### Finding the strain along [110] under uniaxial stress that gives CsPbBr3 (cubic perovskite) the wanted volume per atom

For CsPbBr3 (cubic perovskite), we look for the strain along [110] under uniaxial stress at which the volume per atom comes to 43.74 Å³, allowing 0.01 Å³ either way. We use CHGNet 0.3.0 in the chgnet package for each calculation. The available settings are -2.4, -1.2, 0, +1.2 and +2.4 %, and runs can only be done at these values.

Our first run is at 0 %. It gives 43.79 Å³. The current result is too high. We can use what we know, namely that stretching a crystal usually gives it more volume, to pick -1.2 % as the next setting. It gives 43.74 Å³. That is close enough to the target of 43.74 Å³, so the search stops here after two runs.